Using PBE+D3(BJ) in the unnamed plane-wave code, we compute the maximum zone-centre phonon frequency without LO shift of 11 crystals of space group P3m1 one by one until a candidate reaches 156.16 cm⁻¹ within 9.00 cm⁻¹. We list the known mean atomic mass of the candidates below.

| candidate | mean atomic mass (u) |
|---|---|
| Zr4Te3Se3S2 | 87 |
| ZrTiSe2S2 | 60 |
| TaSeS | 97 |
| Al4Se3S | 47 |
| WSnSeS3 | 80 |
| AgSbBr4 | 92 |
| HfSeS | 97 |
| AgSbCl4 | 62 |
| BiSbTe2 | 146 |
| AgSbI4 | 123 |
| Cd2AsCl | 84 |

The choice of candidates follows a trend seen in earlier results for crystals of space group P3m1. In these, a higher mean atomic mass usually comes with a lower maximum zone-centre phonon frequency without LO shift. The search begins with Zr4Te3Se3S2, which yields 307.11 cm⁻¹. To bring the value down, we move to BiSbTe2, which has a higher mean atomic mass (146 u). Its result is 159.00 cm⁻¹. The value matches the target of 156.16 cm⁻¹ within the tolerance, so this crystal ends the search after two runs.